A target maximum atomic spin moment among crystals of space group Pmmm

To find a maximum atomic spin moment of 2.491 μB within 0.050 μB among 10 crystals of space group Pmmm, the candidates are calculated one by one with LDA in GPAW. Before these calculations, all structures were relaxed with PBEsol.

The table below lists the density of states near the Fermi level of every candidate, taken from earlier calculations.

```
candidate  DOS within 0.2 eV of the Fermi level (states/eV per atom)
FeCoPdPt                                                         0.8
Fe2NiPt                                                          0.7
CoNi2Pt                                                          1.3
FeNiPdPt                                                         1.0
Co3Ni2Ru                                                         1.4
AlFeRe2                                                          0.9
Fe2PdPt                                                          0.7
Co2PdPt                                                          1.2
FePd3                                                            0.8
FeNi3                                                            1.1
```

Within crystals of space group Pmmm, earlier results link a higher density of states near the Fermi level to a smaller value of maximum atomic spin moment in most cases. The candidates are chosen accordingly.

The calculation for CoNi2Pt, taken first, yields 1.733 μB.

Because the result is too low, FeNi3 is calculated next. Its density of states near the Fermi level of 1.1 states/eV per atom is lower, and it yields 2.523 μB.

With this result the search for a crystal matching 2.491 μB is complete.